## Tuning the density of states near the Fermi level of Fe5Co3 (C2/m) through the biaxial strain in the (001) plane

The question for Fe5Co3 (C2/m) is this: at which biaxial strain in the (001) plane does its density of states near the Fermi level come to 0.70 states/eV per atom, within 0.01 states/eV per atom? Calculations with PBEsol in GPAW 26.7.0 will tell us. Here the choice is limited: a run can be performed at -2.4, -1.2, 0, +1.2 and +2.4 %, and at no other setting.

Starting at +1.2 %, we obtain 0.72 states/eV per atom.

This is too high, and a single run does not tell us which way to move, so we make a second run at +2.4 %. It gives 0.70 states/eV per atom.

The result therefore lies close enough to the target of 0.70 states/eV per atom, and we stop after two runs.